## Tuning the electron affinity of AlN (zinc blende) by thickness of a film with (110) faces

The aim was to find the thickness of a film with (110) faces at which the electron affinity of AlN (zinc blende) reached 3.21 eV, within 0.01 eV. This was done with PBEsol calculations in Quantum ESPRESSO. Runs could be performed only at 6.2, 7.7, 9.3 and 10.8 Å.

The search began at 9.3 Å, which gave 3.11 eV.

Too low a value had been obtained, and with only one run the direction was unclear. At 10.8 Å, the second run gave 3.07 eV.

That step moved away from the target, and a run on the other side, at 7.7 Å, gave 3.21 eV.

This was within the tolerance, and the search ended there.